## Which of the crystals that contain nickel has the wanted degree of spin polarisation near the Fermi level

Goal: which of 16 crystals that contain nickel has a degree of spin polarisation near the Fermi level of 53 %, within 2 %? Degree of spin polarisation near the Fermi level calculated one candidate at a time, with rev-vdW-DF2 in VASP.

Mean nearest-neighbour distance of the candidates, from earlier calculations:

```
candidate            mean nearest-neighbour distance (Å)
MnNiS2 (R3m)                                       2.200
NiPd3 (Cu3Au type)                                 2.704
FeNi2 (I4/mmm)                                     2.481
NiPt3 (Cu3Au type)                                 2.727
Ni2SCl2O (Pmm2)                                    2.143
MnNiTe2 (R3m)                                      2.559
Ni2Ru2SiGe (P4mm)                                  2.369
FeNiI4 (C2/m)                                      2.747
CrTl2Ni3Se4 (P-4m2)                                2.567
CdNiO4 (Amm2)                                      1.960
Ni2Ge2O5 (P-3m1)                                   1.955
FeNi3 (Cu3Au type)                                 2.485
NiSiP2Se6 (C2)                                     2.313
Fe3Ni3Pt2 (P4mm)                                   2.556
NiHgO4 (Amm2)                                      1.975
Co3Ni2Ru (P-3m1)                                   2.476
```

Among crystals that contain nickel, earlier results link a larger mean nearest-neighbour distance to a higher degree of spin polarisation near the Fermi level in most cases. The choice follows this. First candidate: Ni2Ge2O5. Degree of spin polarisation near the Fermi level: 29 %. Under target, so larger mean nearest-neighbour distance next. Candidate Ni2Ru2SiGe, mean nearest-neighbour distance 2.369 Å. Result: 22 %. Wrong direction with Ni2Ru2SiGe, despite its mean nearest-neighbour distance. Keep searching. Under target, so larger mean nearest-neighbour distance next. Candidate FeNiI4, mean nearest-neighbour distance 2.747 Å. Result: 71 %. Linear estimate for mean nearest-neighbour distance: 2.608 Å. CrTl2Ni3Se4 is closest among those left, with 2.567 Å. Value 36 %. From the last two results, a straight line points to a mean nearest-neighbour distance of about 2.654 Å. Ran NiPd3 (2.704 Å): 53 %. This is the crystal we were looking for. The search ends.